### Finding the biaxial strain in the (001) plane that gives CrMoN2 (Pmm2) a chosen volume per atom

The task is to find the biaxial strain in the (001) plane at which the volume per atom of CrMoN2 (Pmm2) reaches 9.17 Å³, within 0.02 Å³. Calculations with PBE in Quantum ESPRESSO 7.5 answer it. The search is limited to -1, 0, +1 and +2 %. Runs cannot be made at any other setting.

First run: at +2 %, the value is 9.44 Å³. The value so far is too high. It is known that stretching a crystal usually gives it more volume. The next setting is therefore 0 %. It gives 9.18 Å³. This lies within the tolerance. The search took two runs.